Finding the pressure that gives LiCoO2 (R-3m) the wanted mean nearest-neighbour distance

At what pressure does LiCoO2 (R-3m) reach a mean nearest-neighbour distance of 1.9528 Å, within 0.0010 Å? To find out, I run calculations with PET-MAD-S 1.6 in UPET. The setup allows runs at 0, 1.5, 3 and 6 GPa, with no settings in between or beyond these.

I start at 0 GPa, which gives 1.9599 Å.

So far the result is too high. It is known that pressure usually brings the atoms closer together. That points to 1.5 GPa as the next setting, and it gives 1.9547 Å.

The direction was right, the step too short. At 3 GPa the value is 1.9497 Å.

Result: no suitable setting. 1.5 GPa and 3 GPa are adjacent, and the target of 1.9528 Å falls between their values, though neither is within the tolerance. Of the two, 1.5 GPa is closer, giving 1.9547 Å. Linear interpolation suggests the target would be met at about 2.1 GPa.

The runs described so far are listed below in the order in which they were done.

```
pressure (GPa)  mean nearest-neighbour distance (Å)
0                                            1.9599
1.5                                          1.9547
3                                            1.9497
```